**Finding the strain along [111] under uniaxial stress that gives MnSi (P2_13) the wanted volume per atom**

We want the strain along [111] under uniaxial stress at which MnSi (P2_13) has a volume per atom of 10.80 Å³, within 0.01 Å³. The calculations for this are done with LDA in VASP. Only the settings -1.6, -0.8, 0, +0.8 and +1.6 % can be used for the runs, so we have to pick from this list.

The calculation at 0 % comes first and gives 10.90 Å³.

Our result is too high, so we need to move the setting. We know that stretching a crystal usually gives it more volume. That points us to -1.6 %, which gives 10.80 Å³. We have hit the target of 10.80 Å³ closely enough, so no more runs are needed. In total the search took two runs.